The question is at which pressure the volume per atom of HfTi3O8 (C222) reaches 11.97 Å³, within 0.05 Å³, and PBEsol calculations in Quantum ESPRESSO 7.5 are used to find it. Runs are only possible at 0, 4, 8, 12 and 16 GPa, so the answer has to come from one of those settings.

The first run, at 16 GPa, gives 11.06 Å³. At this point the result is too low. We know that pressure lowers the volume per atom, so the search moves to 12 GPa, and that run gives 11.28 Å³. A linear estimate from the last two results points to roughly -0.5 GPa. Running at 0 GPa, the nearest setting to that, gives 11.98 Å³. This is close enough to the target of 11.97 Å³, and the search ends after three runs.